The aim here is to find the share of Sc replaced by Al at which YSc4N5 (I4/m) has a band gap of 0.30 eV, give or take 0.10 eV. Each run uses PBEsol in VASP. Runs can be done only at 0, 25, 50, 75 and 100 %, and at no other settings.

We start at 100 %, which gives 2.34 eV. Run one used an extreme setting, and its value was too high. That leaves settings on one side only, and 50 % comes next, giving 0.57 eV. That moved in the right direction, though not far enough. Going on to 0 % gives 0.00 eV. A straight line through the last two runs reaches the target at about 26 %. The nearest available setting is 25 %, which gives 0.27 eV. That is within tolerance of the target, so the search stops here after four runs.